We have 10 crystals that contain tin. We want one with a maximum zone-centre phonon frequency without LO shift of 911.37 cm⁻¹, give or take 30.00 cm⁻¹. Each candidate is calculated in turn, using SevenNet-l3i5 in SevenNet.

Each candidate's mean atomic mass is known in advance. The table gives it:

```
candidate   structure  mean atomic mass (u)
CaCuSnO4         I4mm                  40.9
Ca2RuSnO6      P4/mmm                  39.6
Ni3Pd3Sn2        Pmm2                  91.6
MgTa2SnO8        Amm2                  52.7
Si2Ge3SnN8         Pm                  36.1
MoSnO5           Amm2                  42.1
Sc2SiSnO7          Cm                  31.7
Ni5CuSn6        P-3m1                  89.1
ZnSn2PbO4        I4mm                  71.7
HfSnO4          P-4m2                  60.2
```

We can use a trend seen in crystals that contain tin. Those with a higher mean atomic mass mostly have a lower maximum zone-centre phonon frequency without LO shift. The first candidate is Ni5CuSn6. Its maximum zone-centre phonon frequency without LO shift comes out at 256.73 cm⁻¹. Since the value is too low, a crystal with a lower mean atomic mass is chosen next. This is Si2Ge3SnN8, with 36.1 u, and it gives 912.08 cm⁻¹. So this is the crystal that matches the target of 911.37 cm⁻¹. The search ends.